Using AM05 in VASP 6.6.1, we calculated the minimum direct gap of one candidate at a time, looking among 9 crystals of two elements for a value of 2.08 eV within 0.10 eV. Each candidate's mean nearest-neighbour distance had been calculated earlier. The values were as follows.

```
candidate        mean nearest-neighbour distance (Å)
SnO2 (P6_222)                                  1.933
SiO2 (P6_222)                                  1.618
ZnS (P6_3mc)                                   2.326
GeO2 (P6_222)                                  1.734
SiO2 (P6_3/mmc)                                1.611
Si5Ge3 (Pmm2)                                  2.384
Al4C3 (R-3m)                                   1.965
GeC (P3m1)                                     1.987
GaN (wurtzite)                                 1.944
```

The choice was guided by earlier results for crystals of two elements: among them, a larger mean nearest-neighbour distance mostly came with a smaller minimum direct gap.

A first run was made for Al4C3, giving 1.90 eV. The value lay below the target, so the search moved to a smaller mean nearest-neighbour distance. For SnO2, with 1.933 Å, the calculation gave 2.04 eV. This crystal met the target within the tolerance, and the search ended after two runs.